Target: an isotopically pure lattice thermal conductivity at 300 K of 5.3 W/(m K) for CdSe (wurtzite), within 0.2 W/(m K). The setting varied is pressure, and each run uses PBEsol in VASP. The available settings are limited to 0, 1, 2 and 3 GPa.

A first run at 1 GPa yields 6.7 W/(m K). Too high, but a single run cannot show which way to go. A second run at 2 GPa gives 5.4 W/(m K). That is close enough to 5.3 W/(m K), and the search finishes here.